**Locating a chosen maximum zone-centre phonon frequency without LO shift among crystals of space group Pmm2 that contain iridium**

This section searches 8 crystals of space group Pmm2 that contain iridium for a crystal with a maximum zone-centre phonon frequency without LO shift of 280.4 cm⁻¹, to within 2.0 cm⁻¹. Each candidate in turn is calculated in UPET with PET-OMat-S. Each candidate has a mean nearest-neighbour distance known from earlier calculations. These values appear in the following table.

| candidate | mean nearest-neighbour distance (Å) |
|---|---|
| Fe2Ni3Pd2Ir | 2.5311 |
| CuIrW2 | 2.7212 |
| MnFeNi5Ir | 2.5073 |
| TiAgIrMo | 2.7708 |
| CuIrWMo | 2.7087 |
| Al4Ni2IrRu | 2.5219 |
| Fe2Ni4PtIr | 2.5216 |
| CoCu2RhIr2 | 2.5775 |

Previous results for crystals of space group Pmm2 that contain iridium indicate that a larger mean nearest-neighbour distance mostly comes with a lower maximum zone-centre phonon frequency without LO shift. Candidates are chosen with this in mind.

The first candidate is Al4Ni2IrRu, whose maximum zone-centre phonon frequency without LO shift comes out at 372.4 cm⁻¹.

This is too high, so a crystal with a larger mean nearest-neighbour distance comes next: CuIrW2, with 2.7212 Å. It gives 218.5 cm⁻¹.

The result lies below the target. The next candidate therefore has a smaller mean nearest-neighbour distance, namely CoCu2RhIr2 at 2.5775 Å, and gives 235.2 cm⁻¹.

With the last value too low, Fe2Ni3Pd2Ir is taken next, as its mean nearest-neighbour distance (2.5311 Å) is smaller. The calculation yields 251.5 cm⁻¹.

In this case the search yields no crystal that meets the requirement. According to the calculations and the rule that directed the choice of candidates, the mean nearest-neighbour distance sought lies between 2.5219 Å and 2.5311 Å. None of the untried crystals has a value there. The closest of the results, 251.5 cm⁻¹, was obtained for Fe2Ni3Pd2Ir in the course of four runs.